We searched 12 crystals of space group R3m that contain nitrogen for one with an elastic constant C13 of 126 GPa, within 6 GPa, computing the elastic constant C13 of each candidate in turn with MACE-MPA-0 in MACE.

From earlier calculations, the candidates have the following values of formation energy.

| candidate | formation energy (eV/atom) |
|---|---|
| Al8As4P3N | -0.536 |
| HfTi2Ta2N5 | -1.457 |
| B5As2P2N | -0.086 |
| ZnGeN2 | -0.082 |
| ScAlGa2N4 | -0.777 |
| Hf2Ti2N3 | -1.545 |
| YSc2Al2N5 | -1.504 |
| HfTi4Nb2N7 | -1.552 |
| In5P3N2 | 0.019 |
| Y2Sc2AlN5 | -1.606 |
| AlB4PN4 | -0.685 |
| InBAsN | -0.046 |

The choice is guided by earlier results for crystals of space group R3m that contain nitrogen, in which a higher formation energy mostly came with a lower elastic constant C13.

We started with YSc2Al2N5, which gives 85 GPa.

The value is below the target, and the next candidate therefore has a lower formation energy. For HfTi4Nb2N7, with -1.552 eV/atom, the result is 207 GPa.

This is too high, so we turned to a crystal with a higher formation energy: Hf2Ti2N3, whose formation energy is -1.545 eV/atom, gives 130 GPa.

The result falls within the tolerance, so this is the crystal the search was looking for.